The question was at which share of La replaced by Lu the density of La2Zr2O7 (Fd-3m) would come to 6.98 g/cm³, with a tolerance of 0.08 g/cm³. Calculations with SevenNet-l3i5 in SevenNet were used to answer it. Runs could be carried out only at 0, 25, 50, 75 and 100 %.

We started at 0 %, which gave 5.88 g/cm³. The first result, obtained at the end of the available range, was too low. Only one direction was left to search, and 25 % was tried next. It gave 6.24 g/cm³.

A linear estimate from the last two runs put the target at about 76 %, so we ran at 75 %, the closest setting available. It gave 7.03 g/cm³. The search ended at 75 %, where the result of 7.03 g/cm³ met the target. It had taken three runs.